# Tuning the mean nearest-neighbour distance of Hf2CN (C2) by biaxial strain in the (001) plane

At which biaxial strain in the (001) plane does the mean nearest-neighbour distance of Hf2CN (C2) reach 2.2785 Å, within 0.0010 Å? I answer this question with calculations using PET-OMAD-S in UPET. Calculations are available only at the following settings: 0, +0.75, +1.5 and +2.25 %.

The first run, at 0 %, gives 2.2637 Å.

It is known that stretching a crystal usually moves its atoms apart. With the current value too low, this points me towards +1.5 %, where the result is 2.2778 Å.

This lies within the tolerance of the target, so I end the search here, after two runs.